Which biaxial strain in the (001) plane gives MgO (rock salt) a band gap of 5.672 eV, within 0.030 eV? Calculations with SCAN in GPAW settle this. Only -1.2, 0, +1.2 and +2.4 % are available as settings for the runs.

We begin with +1.2 %, which gives 5.503 eV. This is too low, and one run does not show which way to go, so we try +2.4 % next. It gives 5.308 eV. A straight line through the last two runs reaches the target at about +0.2 %. The nearest available setting is 0 %, which gives 5.691 eV. This lies within the tolerance, so the search stops here after three runs.